### Search over pressure for a target band gap in Zn3SeS2 (P3m1)

We looked for the pressure at which Zn3SeS2 (P3m1) has a band gap of 2.862 eV, to within 0.020 eV, using HSE06@PBE in GPAW 26.7.0. Before these calculations, all structures had already been relaxed with PBEsol. Calculations could be set up at 0, 1.5, 3 and 6 GPa and at no other settings.

At 0 GPa, the first calculation gave 2.681 eV.

After the first run at the end of the range gave too low a value, the only settings left were on one side of it. We ran 1.5 GPa next. The result was 2.771 eV.

From a linear estimate through the last two runs, the target lay at about 3.0 GPa. We ran the nearest available setting, 3 GPa, and got 2.854 eV.

This was close enough to 2.862 eV, which ended the search after three runs.